Search among 11 crystals of space group Pmm2 for one with an effective hole mass of 0.410 mₑ, with a tolerance of 0.070 mₑ. The effective hole mass of each candidate is calculated in turn, with mBJ in VASP 6.6.1. The geometries used here come from an earlier relaxation with r2SCAN. The table below collects the minimum direct gap of each candidate, known from previous calculations.

```
candidate,minimum direct gap (eV)
BeCdSeS,2.7
TaPb2BiO6,2.7
Ta2O5,4.0
ZrSnPb2O6,3.8
YSc3Al2N6,1.4
ZrSn2Pb3O9,3.1
TaAlPb2O6,2.4
CaZr2PbO6,4.4
Sc3Al2GaN6,1.9
Zn4Te2SeS,2.2
In3AsP2,1.1
```

For crystals of space group Pmm2, past results show a larger minimum direct gap usually together with a larger effective hole mass. Candidates are picked accordingly.

The search starts with TaPb2BiO6, whose effective hole mass comes out at 1.473 mₑ. Above target, so the next pick is YSc3Al2N6, whose minimum direct gap, 1.4 eV, is smaller. Result: 0.449 mₑ. YSc3Al2N6 meets the target with 0.449 mₑ, after two runs.